### The biaxial strain in the (100) plane at which Zr2SiGeO8 (I-4) attains a chosen volume per atom

For Zr2SiGeO8 (I-4), we searched for the biaxial strain in the (100) plane that brings the volume per atom to 10.532 Å³, allowing a deviation of 0.020 Å³, using PBE as implemented in VASP 6.6.1. Runs are available at -2, -1, 0, +1 and +2 % and at no other settings.

Beginning at 0 %, we find 10.422 Å³. The value so far is too low. Since stretching a crystal usually gives it more volume, the next run moved to +1 %, which gave 10.546 Å³. This is close enough to 10.532 Å³ to satisfy the tolerance, and the search stops at this point. By interpolation between the runs, the setting for exactly 10.532 Å³ is about +0.89 %.